I wanted to find the biaxial strain in the (001) plane at which the strain normal to the plane of HfWO4 (Cmmm) reaches -2.555 %, within 0.300 %, using PBE calculations in Quantum ESPRESSO 7.5. I can only run calculations at the following settings: -2.4, -1.2, +1.2 and +2.4 %.

I started at -1.2 % and obtained 1.431 %. So far the result is too high. It is known that a crystal that is stretched in a plane usually gets thinner across it. On that basis I continued with +1.2 %, which gave -1.346 %. The linear estimate from the two latest runs is +2.2 %. Taking the nearest setting, +2.4 %, I obtained -2.578 %. The result lies within the tolerance of the target, so no further runs are needed.